Screening crystals that contain rubidium by density

Of 9 crystals that contain rubidium, one is sought whose density is 4.54 g/cm³, within 0.20 g/cm³. Runs use PBE in VASP, one candidate after another. The candidates, with their known mean atomic mass:

```json
[
  {"candidate": "RbNaP3 (P6_3/mmc)", "mean atomic mass (u)": 40.3},
  {"candidate": "Rb4SrSn (F-43m)", "mean atomic mass (u)": 91.4},
  {"candidate": "Rb2Mg (I4/mcm)", "mean atomic mass (u)": 65.1},
  {"candidate": "RbNaPt6 (P4/mmm)", "mean atomic mass (u)": 159.9},
  {"candidate": "Rb2Si (rutile)", "mean atomic mass (u)": 66.3},
  {"candidate": "RbNaAs (P6_3mc)", "mean atomic mass (u)": 61.1},
  {"candidate": "Rb2Ge3 (I4_132)", "mean atomic mass (u)": 77.8},
  {"candidate": "RbAg3 (I4/mmm)", "mean atomic mass (u)": 102.3},
  {"candidate": "RbV2 (P6/mmm)", "mean atomic mass (u)": 62.5}
]
```

For crystals that contain rubidium, earlier results link a higher mean atomic mass with a higher density in most cases. That trend steers the choice of candidate.

The search starts with Rb2Mg, whose density comes out at 1.81 g/cm³. Since the value is too low, Rb4SrSn is chosen for its higher mean atomic mass of 91.4 u. Its result is 2.62 g/cm³. A straight line through the two latest results meets the target at a mean atomic mass of about 153.7 u. RbNaPt6 (159.9 u) is the nearest still untried, and it gives 15.13 g/cm³. Linear estimate from the last two results: a mean atomic mass of about 101.9 u. The closest remaining candidate is RbAg3, at 102.3 u. It gives 6.76 g/cm³. Nothing suitable turned up in four runs. The guiding rule, applied to the results to date, places the mean atomic mass between 91.4 u and 102.3 u. No untested candidate lies in that interval. The closest value was that of Rb4SrSn, at 2.62 g/cm³.